### Screening crystals of space group Pm by formation energy

Goal: among 11 crystals of space group Pm, one with a formation energy of -0.2165 eV/atom, within 0.0400 eV/atom. The formation energy is calculated per candidate with PBE+D3(BJ) in GPAW.

Earlier calculations give the mean nearest-neighbour distance for every candidate. These values are collected in the following table.

| candidate | mean nearest-neighbour distance (Å) |
|---|---|
| ReW2MoS8 | 2.40 |
| SbAs3Te3Se3 | 2.72 |
| Ga3InSe2S2 | 2.42 |
| Ga2In6Te3Se5 | 2.64 |
| ReW2MoSe8 | 2.53 |
| ReW2MoTe8 | 2.71 |
| Li2PH2Cl | 1.92 |
| W2SeS3 | 2.43 |
| HfTiSe2S2 | 2.49 |
| Sb4Te2Se3S | 2.81 |
| SnPb3O4 | 2.21 |

The search is guided by earlier results for crystals of space group Pm: where the mean nearest-neighbour distance is larger, the formation energy is mostly higher too.

1. For HfTiSe2S2, the first candidate, the calculation gives -1.3808 eV/atom.
2. This is too low, so the next candidate has a larger mean nearest-neighbour distance: Sb4Te2Se3S, with 2.81 Å. It gives -0.2132 eV/atom.

This is the crystal the search was looking for.